# Tuning of Si8Ge7C (C2) toward a target mean nearest-neighbour distance by means of the biaxial strain in the (001) plane

The biaxial strain in the (001) plane at which the mean nearest-neighbour distance of Si8Ge7C (C2) reaches 2.231 Å, within 0.001 Å, is determined from calculations with PET-MAD-S 1.6 in UPET. Runs are possible at -0.75, 0, +0.75 and +1.5 % only, and no other settings were considered.

The initial run is performed at 0 % and gives 2.240 Å. It is known that stretching a crystal usually moves its atoms apart. With the value so far too high, −0.75 % was therefore calculated next, giving 2.232 Å. This result meets the target within the tolerance. The search was accordingly concluded, two runs having been made in all.